## Setting the biaxial strain in the (001) plane to reach a chosen in-plane stress in CoIr2Ru (C2/m)

This section looks at the in-plane stress of CoIr2Ru (C2/m). We look for the biaxial strain in the (001) plane where it equals -5.32 GPa, within 0.90 GPa. All runs use PBE in Quantum ESPRESSO 7.5. Only the following settings are possible for the runs: -1.6, -0.8, +0.8 and +1.6 %.

We begin with a run at +0.8 %. It gives 4.52 GPa. The value so far is too high. We know that more stretching needs more tensile stress. So the next run used -0.8 %. It gave -4.88 GPa. This is within the tolerance of the target, so the search ends.